The aim is to find the biaxial strain in the (100) plane at which ZnAlGaO4 (Imma) attains a band gap of 3.13 eV (tolerance 0.04 eV). Calculations with LDA in CP2K 2026.2 are used to answer this. The admissible settings are limited to 0, +1.5, +3 and +4.5 %.

The first run, at +3 %, gives 2.84 eV. This is too low. As a single run does not show which direction to take, a second run is made at +4.5 %. It gives 2.56 eV.

The straight line through the previous two results meets the target at about +1.4 %. Taking the nearest available setting, +1.5 %, the value obtained is 3.11 eV. This lies within the tolerance, and the search ends here.